Among 11 crystals of space group Pm, a crystal with an effective hole mass of 1.466 mₑ, within 0.050 mₑ, was sought. Candidates were calculated one after another using LDA in GPAW 26.7.0. Before these calculations, the structures had been relaxed with r2SCAN+rVV10. For each candidate, band gap was available from earlier calculations and is shown here.

```
candidate     band gap (eV)
WMo3Se3S5              0.79
WMo3Te5Se3             0.80
WMo3Te4Se3S            0.78
Ge3SnTeSe3             0.49
Sn4Se3S                0.59
WMo3Te3Se3S2           0.61
WMo3TeSe3S4            0.76
CdSn5S6                0.51
GeSnSe2                0.59
Sn4TeSeS2              0.41
WMoO6                  1.43
```

In earlier results for crystals of space group Pm, a larger effective hole mass was mostly found where the band gap was larger. This trend guided the search. For the first candidate, WMo3TeSe3S4, the calculated effective hole mass was 0.998 mₑ. Being too low, the value called for a crystal with a larger band gap. WMo3Te5Se3, at 0.80 eV, was chosen and gave 1.642 mₑ. Since the last result exceeded the target, WMo3Te4Se3S was tried next, as its band gap of 0.78 eV was smaller. It gave 1.477 mₑ. Its result lay close enough to the target of 1.466 mₑ, so this was the crystal that was looked for.